A crystal with a density of states near the Fermi level of 1.04 states/eV per atom, within 0.04 states/eV per atom, was searched for among 13 films with (110) faces. To this end, the density of states near the Fermi level was computed with CP2K 2026.2, using PBE, for one candidate at a time.

The following table lists the candidates together with their mean nearest-neighbour distance, taken from earlier calculations.

\begin{tabular}{lrrr}
\hline
candidate & crystal structure & film & mean nearest-neighbour distance (Å) \\
\hline
Ti2CN(110) & P4/mmm & 6.4 Å & 2.0933 \\
HfCo2Sn(110) & – & 9 Å, Sn at the surface & 2.6140 \\
TiRh2W(110) & P4/mmm & 7.9 Å & 2.5874 \\
NiSiGe(110) & half-Heusler & 7.8 Å & 2.3912 \\
Ti2HgSn(110) & – & 7 Å, Hg at the surface & 2.8769 \\
WMo(110) & – & 9 Å, W at the surface & 2.6978 \\
TaNbC2(110) & P4/mmm & 4.4 Å & 2.1363 \\
TiRu2W(110) & P4/mmm & 10.4 Å & 2.6098 \\
Nb3Mo4(110) & C2/m & 9.2 Å & 2.6287 \\
NiPtRu2(110) & P4mm & 5.7 Å & 2.5697 \\
PdIr(110) & P4/mmm & 3.9 Å & 2.5863 \\
HfTa2C3(110) & – & 9 Å, Hf at the surface & 2.1776 \\
TiSi(110) & rock salt & 7.2 Å & 2.5116 \\
\hline
\end{tabular}

Among films with (110) faces, a larger mean nearest-neighbour distance has been found in earlier results to go mostly with a higher density of states near the Fermi level, and the selection was guided accordingly. The calculation for Ti2CN(110), chosen as the first candidate, yielded 0.31 states/eV per atom. The value being below the target, the next candidate was TiSi(110), which has a larger mean nearest-neighbour distance (2.5116 Å). It gave 0.92 states/eV per atom. A straight line through the last two results put the target at a mean nearest-neighbour distance of about 2.5939 Å. Of the candidates left, TiRh2W(110) came nearest, at 2.5874 Å, and gave 1.04 states/eV per atom. With 1.04 states/eV per atom, TiRh2W(110) satisfies the target of 1.04 states/eV per atom, and the search was concluded after three runs.